Task for CrSb (NiAs type): tune the thickness of a film with (10-10) faces until the net spin moment per atom hits 1.383 μB, within 0.007 μB. All runs use PBEsol in Quantum ESPRESSO. The setup allows runs at 3.4, 6.8, 10.3 and 13.7 Å and at no other settings.

The run at 3.4 Å gives 1.534 μB. The value from the first run, at an end of the range, is too high. The search therefore continues on the remaining side with 6.8 Å, and the result is 1.495 μB. We continue in the same direction, to 10.3 Å, since the last step falls short. Result: 1.434 μB. The trend is right but the step too small. We push on to 13.7 Å and obtain 1.385 μB. This meets the target of 1.383 μB, so no further runs are needed.